## Adjusting biaxial strain in the (010) plane to reach a set density for AuSn8Sb (C222)

Objective: a density of 7.894 g/cm³ ± 0.004 g/cm³ for AuSn8Sb (C222), reached by adjusting the biaxial strain in the (010) plane. Method: PBEsol, run in GPAW 26.7.0. The search is confined to -0.75, 0, +0.75 and +1.5 %, since runs are possible at these settings only.

A first run at +0.75 % gives a value of 7.906 g/cm³. Status: the value is too high. It is known that stretching a crystal usually lowers its density. Setting +1.5 % lies on the side this indicates, and its result is 7.893 g/cm³.

The search ends here, since the result is close enough to the target. Total: two runs. From the runs, the setting for exactly 7.894 g/cm³ is estimated by interpolation at about +1.442 %.